# Choice of pressure to reach a specified effective electron mass for MoH3F3 (R3m)

The aim is to find the pressure at which the effective electron mass of MoH3F3 (R3m) reaches 2.513 mₑ, to within 0.008 mₑ. This is answered with rev-vdW-DF2 calculations in VASP. Runs may be carried out at 0, 4, 8 and 12 GPa, and at no other settings.

A first calculation at 12 GPa returns 2.445 mₑ. Next is 8 GPa, which gives 2.516 mₑ. It was chosen because the first run, at an extreme of the range, gave a value below the target, so only one side of the range was left to search. The target is reached to within tolerance, and the search ends. By interpolation between the calculated points, the value would equal 2.513 mₑ at roughly 8.17 GPa.